## How the share of Ti replaced by Pd can be chosen to give TiO2 (I4_1/amd) a set maximum gap near the Fermi level

The question for TiO2 (I4_1/amd) is this: at which share of Ti replaced by Pd does its maximum gap near the Fermi level come to 1.959 eV, within 0.009 eV? Calculations with r2SCAN in the unnamed code will tell us. Here the choice is limited: a run can be performed at 0, 5.56, 10 and 25 %, and at no other setting.

Our first run is made at 25 % and returns 1.446 eV. The first run was made at one end of the range of settings, and its value came out too low. Only settings on one side of it are left to try, so we turn next to 5.56 %, which gives 1.986 eV. With the target enclosed by the runs at 5.56 % and 25 %, we choose 10 %, which lies between them, and the calculation gives 1.964 eV. The result therefore lies close enough to the target of 1.959 eV, and we stop after three runs. Between the runs, interpolation puts the point of exactly 1.959 eV near 10.14 %.